Which biaxial strain in the (010) plane gives Ga3InO6 (Cm) a mean nearest-neighbour distance of 1.880 Å within 0.001 Å? Runs with GFN1-xTB in tblite answer this. Calculations can be run at -3, -2, -1 and 0 % and at no other settings.

Starting at −3 %, the result is 1.873 Å. The value so far is too low. Since stretching a crystal usually moves its atoms apart, the next setting is −1 %, which gives 1.889 Å.

A straight line through the last two runs reaches the target at about −2.1 %. The nearest available setting, −2 %, gives 1.881 Å. The search is complete after three runs, as this result lies within tolerance.